Which of 13 crystals of space group P2_1/c has a minimum direct gap of 2.928 eV, within 0.100 eV? We calculate the minimum direct gap one candidate at a time with PBE+D3(BJ) in VASP. Earlier calculations give the volume per atom for every candidate, as the following table shows.

| candidate | volume per atom (Å³) |
|---|---|
| AuTeI | 31.7 |
| SbOF | 15.6 |
| InH3O3 | 9.6 |
| CuTe2Br | 27.6 |
| GaH3O3 | 7.9 |
| InTeI | 35.2 |
| VOF3 | 13.9 |
| CuTe2I | 29.5 |
| AgP2 | 18.2 |
| HfSe2 | 22.2 |
| SiSe2 | 25.7 |
| S3Cl2 | 23.6 |
| AlH3O3 | 7.2 |

The choice of candidates follows earlier results for crystals of space group P2_1/c, in which those with a larger volume per atom mostly show a smaller minimum direct gap. For VOF3, the first candidate, we get 3.337 eV. The result is too high. Next comes SbOF, whose volume per atom is larger at 15.6 Å³, and it yields 2.973 eV. That makes this crystal the one we want, and we stop here.